**Which of the crystals of three elements has the wanted band gap**

Which of 15 crystals of three elements has a band gap of 1.7 eV, to within 0.2 eV? The band gap is calculated with r2SCAN+D3(BJ) in GPAW, one candidate at a time. Crystal structures were relaxed with PBE before these calculations.

The table lists the mean atomic mass of each candidate, which is already known.

| candidate | structure | mean atomic mass (u) |
|---|---|---|
| BaMgS2 | R-3m | 56.4 |
| AlIn3O6 | R3 | 46.7 |
| AlIn3O6 | Cm | 46.7 |
| Li4AsH | I4_1/a | 17.3 |
| TlCuSe2 | I-42d | 106.5 |
| Li2CO3 | C2/c | 12.3 |
| CsPbF3 | Amm2 | 79.4 |
| Mg4Te3Se | P-43m | 69.9 |
| MgZnO2 | P3m1 | 30.4 |
| Cs2PbCl6 | Fm-3m | 76.2 |
| ZnAl2O4 | spinel | 26.2 |
| GaIn2As3 | P3m1 | 87.4 |
| NaBiF4 | R-3m | 51.3 |
| Cu9Ag3Sn4 | Pm | 85.6 |
| Li2SnPb | Heusler | 84.9 |

Among crystals of three elements, a higher mean atomic mass has mostly gone with a smaller band gap in earlier results. The search uses this as a guide, within crystals of three elements.

For MgZnO2, the first candidate, the band gap is 2.2 eV.

That is too high, so next comes a crystal with a higher mean atomic mass: AlIn3O6 (R3), at 46.7 u. It gives 2.2 eV.

Above the target, so the search moves to a higher mean atomic mass. BaMgS2, with 56.4 u, gives 2.3 eV.

BaMgS2 does not follow the guide: its result is further off. Mean atomic mass alone does not decide the matter, and the search continues. Since the value is too high, Cs2PbCl6 is chosen for its higher mean atomic mass of 76.2 u. Its result is 1.7 eV.

This is the crystal in question, and the search ends.